Looking through crystals that contain nitrogen for a set minimum direct gap

The task is to find, among 11 crystals that contain nitrogen, one with a minimum direct gap of 2.237 eV, give or take 0.080 eV. Each candidate is calculated in turn with PBEsol in VASP 6.6.1.

The following table shows the mean nearest-neighbour distance of each candidate. These values come from earlier calculations.

```
candidate,structure,mean nearest-neighbour distance (Å)
Sc2AlInN4,Cmmm,2.16
AlGa2As3N6,Cm,1.88
Cu6Br3N,Fm-3m,2.20
TiCdN2,I-42d,2.00
Zr3Ge3N8,Imm2,1.97
Si2Ge3SnN8,C2,1.78
GaIn2N3,Cmc2_1,2.02
LaBN2,P-1,1.71
Y2Al5N7,R-3m,2.12
RbN3,P4/mmm,1.66
BaHfN2,R3m,2.13
```

Among crystals that contain nitrogen, a larger mean nearest-neighbour distance usually goes with a smaller minimum direct gap. The search uses this as a guide.

We start with AlGa2As3N6. The calculation gives 1.231 eV.

The result is too low. The next pick is LaBN2, with a smaller mean nearest-neighbour distance of 1.71 Å. It returns 2.235 eV.

This crystal matches 2.237 eV closely enough. The search is over.